Which of the crystals of space group P2/m has the wanted density of states near the Fermi level

Using r2SCAN+D3(BJ) in the unnamed code, I went through 8 crystals of space group P2/m one at a time to find one with a density of states near the Fermi level of 0.38 states/eV per atom, allowing 0.02 states/eV per atom. The volume per atom of each candidate was already known from earlier calculations:

```
candidate,volume per atom (Å³)
HfPtTe2Se2,26.740
HfPtTe4,28.989
TaPtTe4,27.506
TaPtS4,19.886
NbSnS4,21.813
TiNb2Re,16.325
TaPtSe4,22.679
ZrHfTe2Se2,28.386
```

Earlier results for crystals of space group P2/m showed that those with a larger volume per atom mostly had a lower density of states near the Fermi level, so I used that to guide the choice.

First I calculated TaPtS4. Its density of states near the Fermi level was 0.54 states/eV per atom. That was too high, so I took a crystal with a larger volume per atom next: TaPtSe4, with a volume per atom of 22.679 Å³. It gave 0.51 states/eV per atom. Since the value was too high, I went for HfPtTe2Se2, with a larger volume per atom of 26.740 Å³. It came out at 0.14 states/eV per atom. After three runs, I stopped the search with nothing found. The target was 0.38 states/eV per atom. The results and the search rule put the wanted volume per atom between 22.679 Å³ and 26.740 Å³, and no candidate left untried had a volume per atom there. The nearest we got was TaPtSe4, with 0.51 states/eV per atom.